**Searching crystals with the fluorite structure for a wanted Grüneisen parameter**

The task is to find a crystal among 16 crystals with the fluorite structure whose Grüneisen parameter is 1.089. A deviation of 0.050 is allowed. We calculate one candidate after another with PBEsol in VASP. The Debye temperature of each candidate was calculated earlier. The next table gives these values.

<table>
<tr><th>candidate</th><th>elastic Debye temperature (K)</th></tr>
<tr><td>NbH2</td><td>590</td></tr>
<tr><td>PtSn2</td><td>188</td></tr>
<tr><td>VH2</td><td>818</td></tr>
<tr><td>SrCl2</td><td>239</td></tr>
<tr><td>CaH2</td><td>597</td></tr>
<tr><td>SrF2</td><td>371</td></tr>
<tr><td>PdGe2</td><td>126</td></tr>
<tr><td>LaH2</td><td>339</td></tr>
<tr><td>CaCl2</td><td>281</td></tr>
<tr><td>SiPb2</td><td>95</td></tr>
<tr><td>NiSi2</td><td>465</td></tr>
<tr><td>BaH2</td><td>262</td></tr>
<tr><td>PbF2</td><td>227</td></tr>
<tr><td>CaF2</td><td>505</td></tr>
<tr><td>BaF2</td><td>282</td></tr>
<tr><td>SrI2</td><td>129</td></tr>
</table>

Earlier results for crystals with the fluorite structure show a trend. Those with a higher Debye temperature mostly have a smaller Grüneisen parameter. We use this to choose the next candidate. We begin with SrI2, which gives 2.045. We are above the target. Next is CaF2, with a higher Debye temperature of 505 K. Its result is 1.786. Too high. We move to a higher Debye temperature and choose VH2 (818 K). The result is 1.124. The tolerance is met. We have found the crystal we were looking for.